Target density of MoSe2 (P6_3/mmc) and the corresponding biaxial strain in the (0001) plane

The task is to find the biaxial strain in the (0001) plane at which the density of MoSe2 (P6_3/mmc) reaches 7.02 g/cm³, to within 0.02 g/cm³. Calculations with r2SCAN+D3(BJ) in the unnamed plane-wave code are used to answer it. Runs are limited to -1.5, -0.75, 0, +0.75 and +1.5 %, and no intermediate settings are available.

We began at +1.5 %, which gives 6.71 g/cm³. Because stretching a crystal usually lowers its density, a value that is too low points towards 0 %. That setting is run next and yields 6.87 g/cm³.

On a linear estimate the target lies at roughly -1.41 %, so the next run was at -1.5 %. It gives 7.03 g/cm³. The result is within tolerance of the target of 7.02 g/cm³, and the search closes here.